Finding the share of Si replaced by Sn that gives MgSiN2 (P3m1) a target lattice parameter c

At which share of Si replaced by Sn does the lattice parameter c of MgSiN2 (P3m1) come to 5.49 Å, within 0.01 Å? Calculations with PET-OMAD-S+D3(BJ) in UPET answer the question. The data set contains runs at 0, 25, 50, 75 and 100 % only.

Starting at 50 %, the calculation gives 5.33 Å. The value lies below the target. A single run cannot tell the direction, so we try 25 % next and obtain 5.29 Å. That step points the wrong way, so we try 75 %, on the other side, and obtain 5.40 Å. That step points the right way but falls short, so we go further, to 100 %, which yields 5.49 Å. The result is close enough to the target, and no further run is needed.